Search of sodium vacancies for a wanted defect formation energy

Here the task is to pick, out of 11 sodium vacancies, one whose defect formation energy is 1.870 eV, within 0.100 eV. Each candidate is run separately with PET-OMat-S in UPET. For each candidate, the outward shift of the neighbours is available from earlier calculations:

```
candidate   crystal structure                                       defect  mean outward shift of neighbours (Å)
Na5Ag3O4               I4/mmm  Na vacancy (10-fold site), cell of 23 atoms                                  0.05
Na2TaNbO6                  C2   Na vacancy (site 2 of 2), cell of 29 atoms                                 −0.03
Na3CuO2                  Ibam  Na vacancy (11-fold site), cell of 23 atoms                                 −0.09
Na4Mg4Sb3P                 Cm   Na vacancy (site 4 of 4), cell of 47 atoms                                 −0.07
Na2MgPb              P6_3/mmc                 Na vacancy, cell of 31 atoms                                 −0.16
Na6MnCl8                Fm-3m                 Na vacancy, cell of 29 atoms                                  0.08
NaSi2N3                Cmc2_1                 Na vacancy, cell of 35 atoms                                  0.05
NaLiNb2O6                  R3                 Na vacancy, cell of 39 atoms                                  0.06
NaCrS2                   R-3m                 Na vacancy, cell of 27 atoms                                  0.02
NaO                     P-62m   Na vacancy (site 1 of 2), cell of 35 atoms                                  0.13
Na2MnZnSb2              P-4m2                 Na vacancy, cell of 23 atoms                                 −0.01
```

Earlier results for sodium vacancies show that those with a larger outward shift of the neighbours mostly have a higher defect formation energy, which helps guide the choice.

The first candidate is the Na vacancy in Na2MnZnSb2, and its defect formation energy comes out as 0.941 eV.

That is too low, so a crystal with a larger outward shift of the neighbours comes next: the Na vacancy in NaLiNb2O6, whose outward shift of the neighbours is 0.06 Å. It gives 3.493 eV.

The last two results, joined by a straight line, reach the target at an outward shift of the neighbours of about 0.02 Å. So next is the Na vacancy in NaCrS2, with 0.02 Å, giving 1.860 eV.

Close enough: this is the crystal that was wanted.